## Searching crystals that contain arsenic for a target density

The question is which of the 12 crystals that contain arsenic reaches a density of 4.8 g/cm³ within 0.1 g/cm³. Each candidate gets its own calculation with PBEsol+D3(BJ) in SIESTA 5.4.2. Known beforehand is the mean atomic mass of every candidate:

| candidate | structure | mean atomic mass (u) |
|---|---|---|
| Al4GaAs3P2 | I-4m2 | 46.4 |
| AlGa6As5N2 | Cm | 60.6 |
| Zn2AsBr | R3m | 71.4 |
| GaInAsP | Pmm2 | 72.6 |
| Al3In2Sb2As3 | Cm | 77.9 |
| Cd2AsBr | P3m1 | 94.9 |
| In4Sb2AsP | Pm | 101.1 |
| Al2BAs3 | I-4m2 | 48.3 |
| Al4SbAs2P | Amm2 | 51.3 |
| Al5As2P3 | R3m | 37.8 |
| GaIn5Sb3AsP2 | Pm | 95.5 |
| ZnHgAsI | P3m1 | 116.9 |

For crystals that contain arsenic, earlier results link mean atomic mass and density. A higher mean atomic mass usually comes with a higher density. The next candidate is chosen on this basis. The first calculation, for Al4SbAs2P, gives 3.6 g/cm³. The result is below the target, so a crystal with a higher mean atomic mass comes next. This is Al3In2Sb2As3, with 77.9 u. Its result is 4.8 g/cm³. This crystal is the one sought. No further candidates need checking.